## Searching among crystals of three elements for a given minimum direct gap

Among 10 crystals of three elements, which one has a minimum direct gap equal to 2.418 eV, to within 0.100 eV? We answer this by calculating the minimum direct gap of candidates in turn, using r2SCAN in VASP 6.6.1. The crystal structures had been relaxed beforehand with PBEsol.

Each candidate's mean atomic mass is available in advance, and the values are set out below.

```
candidate         structure  mean atomic mass (u)
MgZn2O3              P6_3mc                 33.84
LiMg4As3              P-6m2                 41.12
AlNO4                  P2_1                 17.50
Zn5Se2S3                 Cm                 58.10
CsSnI3     cubic perovskite                126.46
LiNbO3               P4/mbm                 29.57
ScNO4              I4_1/amd                 20.49
MgCdS2                  R3m                 50.21
ZrHf3Se8              P-42m                104.87
ZnIn2O4                Pnma                 51.29
```

Among crystals of three elements, a higher mean atomic mass has mostly gone with a smaller minimum direct gap in earlier results, and this guides which candidate to try.

Take MgZn2O3 first. Its calculated minimum direct gap is 1.863 eV. Too low, so a lower mean atomic mass is wanted. We take ScNO4 (20.49 u), which yields 3.906 eV. A straight line through the last two results puts the target at a mean atomic mass of about 30.21 u. Of the candidates left, LiNbO3 (29.57 u) comes nearest, and it gives 2.433 eV. So this is the crystal we were seeking, and no further candidates need be examined.